A search over crystals that contain oxygen for a given maximum instantaneous d-shell moment

Which of these 12 crystals that contain oxygen has a maximum instantaneous d-shell moment of 4.9 μB, within 0.1 μB? To find out, I calculate the maximum instantaneous d-shell moment for one candidate at a time with PBEsol+DMFT in w2dynamics 1.1.5 on the bands of Quantum ESPRESSO 7.5. The relaxation of the structures was done separately, with HSE06, before these calculations. The DMFT results are for the paramagnetic state at 600 K. From earlier calculations, the maximum lasting d-shell moment of each candidate is already known. Here they are:

```
candidate	structure	max. lasting moment of a d shell (μB)
NiWO4	P2/c	1.852
Sr2ScRuO6	Fm-3m	2.317
SrNbNO2	P4mm	0.000
Ca2ScRuO6	C2/m	2.355
TiGeN2O	Cc	0.000
NaFeBi2O6	R3	4.704
Ba2LuRuO6	Fm-3m	2.348
Mn2As2O7	C2/m	4.866
TiZn2SnO6	R3	0.000
Ba2ScRuO6	Fm-3m	2.312
MgMnW2O8	P-1	4.802
SrMnTeO6	P312	2.965
```

In earlier results for crystals that contain oxygen, the ones with a larger maximum lasting d-shell moment were mostly also the ones with a larger maximum instantaneous d-shell moment, and that guided the order of the search.

Starting with TiGeN2O, the result was 1.3 μB.

The result lies below the target. The next candidate was MgMnW2O8, with a larger maximum lasting d-shell moment of 4.802 μB, and it gave 4.8 μB.

That matches the target of 4.9 μB within the tolerance, so this is the crystal I was looking for. It took two runs to find it.